# Finding the strain along [0001] under uniaxial stress that gives Ga2CS (R3m) the wanted mean nearest-neighbour distance

For Ga2CS (R3m), the task is to tune the strain along [0001] under uniaxial stress until the mean nearest-neighbour distance is 2.0862 Å to within 0.0005 Å. The calculations were done with PBE in VASP. The calculations can only be done at -2, -1, 0, +1 and +2 %. Any answer has to come from that set.

The first run, at -2 %, gives 2.0790 Å.

The value so far is too low. Since stretching a crystal usually moves its atoms apart, the next setting to try is 0 %, which gave 2.0851 Å.

That was a step in the right direction but too small. At +2 %, further on, the result is 2.0898 Å.

The target lies between the results at 0 % and +2 %, so the next run is at +1 %, in between. It gives 2.0876 Å.

So the search ends without a match. The results for 0 % and +1 % bracket 2.0862 Å, but both are outside the tolerance. The nearest is 0 % at 2.0851 Å, and a linear interpolation suggests the target would be reached at about +0.4 %.